Among 12 crystals of three elements, I look for one whose minimum direct gap is 2.2 eV within 0.1 eV. Each candidate gets its own HSEsol calculation in VASP. Before these calculations, I relaxed the crystal structures with PBEsol. The table below lists the mean atomic mass of each candidate, which is already known.

| candidate | structure | mean atomic mass (u) |
|---|---|---|
| AlInAs2 | P-4m2 | 73 |
| Na2CrO4 | Cmcm | 23 |
| Zn6Se5S | P3m1 | 68 |
| LuCuS2 | P3m1 | 76 |
| Ag5AsS4 | Cmc2_1 | 74 |
| ScAlN2 | C2/m | 25 |
| AlIn2N3 | Immm | 50 |
| Sb6C5O5 | Cm | 54 |
| MgP2O6 | P4_2/mnm | 20 |
| Sc2SO2 | P6_3/mmc | 31 |
| HfSiC2 | P6_3mc | 58 |
| Si2SnO6 | C222 | 30 |

The choice follows what earlier results show for crystals of three elements, namely that the minimum direct gap tends to fall as the mean atomic mass rises.

First I calculate MgP2O6 and get 4.6 eV.

The result is above the target. Next is HfSiC2, with a higher mean atomic mass of 58 u, which gives 1.7 eV.

From the last two results, a linear estimate puts the target at a mean atomic mass of about 51 u. Among the remaining crystals, AlIn2N3 is closest with 50 u. It gives 2.3 eV.

That matches the target of 2.2 eV within the tolerance, and I stop after three runs.